The task is to identify, among 11 crystals of four elements, one with a maximum zone-centre phonon frequency without LO shift of 726 cm⁻¹ within 40 cm⁻¹. Calculations with PET-MAD-S 1.6 in UPET are carried out for one candidate at a time. Each candidate's mean atomic mass, known beforehand, is given in the following table.

```
candidate,structure,mean atomic mass (u)
HfMoH2O6,R-3,37.2
Al2In3As2P3,R3m,64.1
Sc3AlIn2N6,P3m1,39.6
Sc2GeTe2S2,I-4m2,68.8
Zn3As2S2Cl8,C2/m,46.2
AlB4As2P3,R3m,31.3
VWCS,R3m,69.7
AlB2PN2,Imm2,17.9
Rb4NbGaF12,P-3m1,40.7
VWPC,R3m,69.4
GaB4As2N3,R3m,30.5
```

Within crystals of four elements, earlier results suggest that the maximum zone-centre phonon frequency without LO shift is mostly lower where the mean atomic mass is higher. The candidates are chosen with this in mind.

1. The search started from VWPC, for which the calculated maximum zone-centre phonon frequency without LO shift is 654 cm⁻¹.
2. The last result is too low, so a crystal with a lower mean atomic mass was taken next: Al2In3As2P3, with a mean atomic mass of 64.1 u. It gave 439 cm⁻¹.
3. The result for Al2In3As2P3 did not follow the rule of thumb and moved away from the target. The mean atomic mass is therefore not the sole determinant, and the search continues. Because the result is too low, a candidate with a lower mean atomic mass followed, namely Zn3As2S2Cl8 with 46.2 u. The calculated value is 399 cm⁻¹.
4. Against expectation, the value for Zn3As2S2Cl8 lies further from the target, so the mean atomic mass cannot account for everything. The search is continued nonetheless. As the value is too low, the search moved to a lower mean atomic mass, taking GaB4As2N3 (30.5 u). The outcome was 1128 cm⁻¹.
5. Joining the last two results by a straight line gives a mean atomic mass of about 39.2 u for the target. Among those left, Sc3AlIn2N6 (39.6 u) is nearest, and its result was 732 cm⁻¹.

This identifies the crystal sought, and no further candidates need to be examined.